### Search among films with (0001) faces for a given surface energy

One candidate at a time, SevenNet-0+D3(BJ) calculations in SevenNet are used to find which of 9 films with (0001) faces reaches a surface energy of 1.33 J/m², to within 0.05 J/m². The table below lists the mean nearest-neighbour distance for each candidate, as obtained in earlier calculations.

```
candidate     crystal structure    film  mean nearest-neighbour distance (Å)
Al2O3(0001)                R-3c   6.5 Å                               1.7843
Gd2O3(0001)               P-3m1  11.7 Å                               2.3129
In2O3(0001)                R-3c   7.4 Å                               2.0819
GeO2(0001)               P3_221   5.7 Å                               1.7101
SnO2(0001)               P3_121  12.5 Å                               1.9682
GaInO3(0001)                R-3  18.8 Å                               1.9984
Si3N4(0001)              P6_3/m   7.3 Å                               1.6734
SiO2(0001)               P3_221   9.1 Å                               1.5975
Ga2O3(0001)                R-3c   9.0 Å                               1.8891
```

Earlier results for films with (0001) faces show that those with a larger mean nearest-neighbour distance mostly have a lower surface energy. This trend, which holds for films with (0001) faces, was used to guide the choice. The first candidate is Gd2O3(0001). Its surface energy comes out as 1.14 J/m². This is too low, so a crystal with a smaller mean nearest-neighbour distance is taken next: GaInO3(0001), with 1.9984 Å. It gives 1.33 J/m². The crystal sought is therefore this one. No further candidates were examined.